# A survey of crystals of space group P-3m1 for a chosen bulk modulus

We search among 11 crystals of space group P-3m1 for one whose bulk modulus equals 288.26 GPa to within 8.00 GPa. Each candidate is calculated in turn, using PET-OMat-S in UPET 0.3.1.

Each candidate's mean nearest-neighbour distance is available from earlier calculations, and the table that follows sets these values side by side.

```
candidate    mean nearest-neighbour distance (Å)
Hf2CrN3                                   2.1768
Sc2AlN3                                   2.1730
CuPdSn2                                   2.6961
ZrWN2                                     2.2303
Sr2MgS3                                   2.8597
HfTa2N3                                   2.2243
TiNb2CN2                                  2.1735
Mn3Ga2Co6Sb                               2.4631
HfTaNbC3                                  2.2555
Mn2Pd                                     2.6784
TlIr2Ge2                                  2.5055
```

Earlier results for crystals of space group P-3m1 show that those with a larger mean nearest-neighbour distance mostly have a lower bulk modulus. This trend guides the choice of which candidate to try next.

The first candidate is Sr2MgS3, and its bulk modulus comes out as 54.29 GPa.

Because the last value is too low, the next candidate should have a smaller mean nearest-neighbour distance. HfTa2N3, at 2.2243 Å, is chosen and yields 287.52 GPa.

This is within the tolerance around the target of 288.26 GPa, so the crystal sought has been found.